# Pressure and the density of TiSnO3 (Amm2)

At which pressure does the density of TiSnO3 (Amm2) come to 5.664 g/cm³, within 0.030 g/cm³? The question is addressed by calculations with PBE, carried out in SIESTA 5.4.2. Because the runs were restricted to 0, 2.5, 5 and 10 GPa, intermediate settings are not considered here.

The first run, at 5 GPa, gives 5.740 g/cm³. As the result is too high and pressure raises the density, the search moves to 2.5 GPa. That run gives 5.606 g/cm³. The target 5.664 g/cm³ falls between the results for 2.5 GPa and 5 GPa, which are adjacent settings. Both miss the tolerance. Closest: 2.5 GPa, at 5.606 g/cm³. A straight line between the two results crosses the target near 3.6 GPa.